Using GPAW with PBEsol, we search for the biaxial strain in the (0001) plane at which the minimum direct gap of Zn3TeS2 (P3m1) comes to 0.357 eV within 0.009 eV. The crystal structures had been relaxed beforehand with LDA. Runs can be carried out at -2, -1, 0, +1 and +2 % but not in between or beyond these settings.

At +2 %, the starting point, the result is 0.392 eV. Next came +1 %, which gave 0.356 eV. It was chosen because the first run, made at the outermost setting, had produced a value that was too high, leaving only the settings on one side. The result falls within the tolerance, which completes the search in two runs.